Calculations with GFN1-xTB in tblite 0.8.0 are used to find the pressure at which BAs (zinc blende) attains a density of 5.53 g/cm³, to within 0.02 g/cm³. Runs can be carried out at 0, 2.5, 5 and 10 GPa, and at no other setting.

At 0 GPa, the initial run gives 5.45 g/cm³. The value obtained so far is too low. Since pressure raises the density, the next run uses 2.5 GPa, which gives 5.54 g/cm³. With the result inside the tolerance, the search is complete after two runs.